**Reaching a target lattice parameter c in CuH4Cl2O2 (Pmna) by adjusting the pressure**

Using rev-vdW-DF2 in VASP 6.6.1, we look for the pressure that brings the lattice parameter c of CuH4Cl2O2 (Pmna) to 7.0685 Å, with a tolerance of 0.0300 Å. The available settings are limited to 0, 2.5, 5 and 7.5 GPa.

Starting at 0 GPa, the result is 7.3127 Å. Our current value is too high, and pressure usually shortens the lattice parameters. The search therefore moves to 5 GPa, which gives 6.9012 Å. A straight line through the last two runs reaches the target at about 3.0 GPa. The nearest setting available is 2.5 GPa, which gives 7.0564 Å. That is within the tolerance, so the search ends here.